This section describes a search for the biaxial strain in the (11-20) plane at which the calculated density of YGaN2 (P3m1) equals 5.21 g/cm³ within 0.01 g/cm³. All runs used PET-OMat-S as implemented in UPET. Runs are available at -2.25, -1.5, -0.75 and 0 % and at no other settings.

At 0 %, the calculated value is 5.11 g/cm³. The value obtained so far is too low. Since stretching a crystal usually lowers its density, the next run was made at −1.5 %, which gives 5.18 g/cm³. From the last two runs, a linear estimate puts the target at approximately −2.14 %. At −2.25 %, the closest available setting, the value is 5.21 g/cm³. This lies within the tolerance, and the search ends here.